Searching crystals that contain hafnium for a given formation energy

Which of 10 crystals that contain hafnium has a formation energy of -2.346 eV/atom? A deviation of up to 0.100 eV/atom is accepted. The formation energy is computed with MACE-MPA-0 in MACE, for one crystal after another. For each candidate, the mean nearest-neighbour distance is already known from earlier calculations. The table shows these values.

| candidate | structure | mean nearest-neighbour distance (Å) |
|---|---|---|
| Hf3V2 | P3m1 | 2.812 |
| HfNbN2 | Pmmn | 2.231 |
| HfNiSiGe | Pmn2_1 | 2.443 |
| Sr4ZrHf2NbO12 | I4/mmm | 2.226 |
| HfTiPb2O6 | Imm2 | 2.050 |
| HfVCN | R3m | 2.159 |
| ZrHf2GeSe8 | R3m | 2.714 |
| Hf2Ti2CN | Pm | 2.159 |
| ZrHfTa2O8 | I-4 | 1.988 |
| ZrHfTi4N6 | Cm | 2.118 |

The choice of candidates is guided by earlier results for crystals that contain hafnium. In these, the formation energy is mostly higher when the mean nearest-neighbour distance is larger.

1. The first calculation is for HfNiSiGe. The formation energy is -0.426 eV/atom.
2. Since the value is too high, the next crystal needs a smaller mean nearest-neighbour distance. ZrHfTa2O8 has a mean nearest-neighbour distance of 1.988 Å. Its calculated value is -3.094 eV/atom.
3. A straight line through the last two results puts the target at a mean nearest-neighbour distance of about 2.116 Å. Among the remaining candidates, ZrHfTi4N6 comes nearest, at 2.118 Å. It gives -1.746 eV/atom.
4. A linear estimate from the last two results points to a mean nearest-neighbour distance of about 2.060 Å. The closest remaining candidate is HfTiPb2O6, with 2.050 Å. Its result is -2.589 eV/atom.

The search ends without a match. The results so far and the search rule place the wanted mean nearest-neighbour distance between 2.050 Å and 2.118 Å. None of the untried candidates has a value in that range. The closest result was for HfTiPb2O6, with -2.589 eV/atom.